Target: a mean nearest-neighbour distance of 3.08 Å, within 0.04 Å, among 12 crystals of four elements. Each candidate is calculated in turn with PET-OMat-S+D3(BJ) in UPET. For guidance, the table gives the already known mean atomic mass of every candidate.

| candidate | mean atomic mass (u) |
|---|---|
| Al2InAsP2 (Imm2) | 50.9 |
| RbKLa2S4 (C2/m) | 66.3 |
| Sr2NbGaO6 (Fm-3m) | 43.4 |
| LiInNCl (R3m) | 42.8 |
| Ga3SbAsP (Imm2) | 72.8 |
| MgZrTiO5 (Cmc2_1) | 30.4 |
| ZrHfTi2O8 (Imm2) | 41.1 |
| RbKLa2Se4 (C2/m) | 89.8 |
| BiSbTe2S (Cm) | 123.6 |
| AlInAsP (P3m1) | 61.9 |
| GaIn2BP4 (Pm) | 54.3 |
| ZrHf2PtS8 (P-1) | 75.0 |

Earlier results for crystals of four elements show that those with a higher mean atomic mass mostly have a larger mean nearest-neighbour distance. This guides the choice of candidates.

The first candidate is ZrHfTi2O8, and its mean nearest-neighbour distance comes out as 1.98 Å. Next, RbKLa2Se4, picked for its higher mean atomic mass of 89.8 u because the last value was too low. It returns 3.10 Å. The crystal meets the requirement, so no further candidates are checked. Total: two runs.